### Finding a prescribed change in volume per atom within lead-doped crystals

Using MACE-MPA-0 in MACE 0.3.16, we calculate the change in volume per atom of one candidate after another from 13 lead-doped crystals until one comes within 0.1 % of 3.5 %. Each candidate's distance to the site's neighbours, known from earlier work of this kind, is given in the table that follows.

| candidate | crystal structure | defect | mean distance to neighbours (Å) |
|---|---|---|---|
| BiSeI | Pnma | Pb-doped, cell of 24 atoms | 3.14 |
| AlN | wurtzite | Pb-doped, −1.5% biaxial strain in the (0001) plane, cell of 36 atoms | 2.19 |
| Ga2In3As2P3 | R3m | Pb-doped, cell of 30 atoms | 2.71 |
| YSc2InN4 | I-4m2 | Pb-doped, cell of 32 atoms | 2.44 |
| LiAgF2 | P3m1 | Pb-doped, cell of 36 atoms | 2.40 |
| MgCu2Sn | P6_3/mmc | Pb-doped, cell of 24 atoms | 3.03 |
| SnTe | Immm | Pb-doped, −2% biaxial strain in the (110) plane, cell of 32 atoms | 3.19 |
| Mo3Sn | Pm-3n | Pb-doped, cell of 32 atoms | 2.89 |
| AlBN2 | P3m1 | Pb-doped, cell of 36 atoms | 2.09 |
| AlP | wurtzite | Pb-doped, cell of 36 atoms | 2.64 |
| In3BiO6 | R3 | Pb-doped, cell of 30 atoms | 2.52 |
| Al2BP3 | P3m1 | Pb-doped, cell of 24 atoms | 2.61 |
| Ga3InN4 | P3m1 | Pb-doped, cell of 32 atoms | 2.21 |

Since earlier results for lead-doped crystals show the change in volume per atom mostly to be smaller when the distance to the site's neighbours is larger, the candidates are chosen with this in mind.

We start with Pb-doped AlBN2. Its change in volume per atom is 4.5 %. Since the value exceeds the target, the next candidate should have a larger distance to the site's neighbours. This is Pb-doped LiAgF2, at 2.40 Å, which yields 2.5 %. From the last two results, a straight line suggests a distance to the site's neighbours of about 2.25 Å. The remaining candidate closest to this is Pb-doped Ga3InN4 (2.21 Å), giving 3.5 %. This is the crystal that was sought, so the search stops after three runs.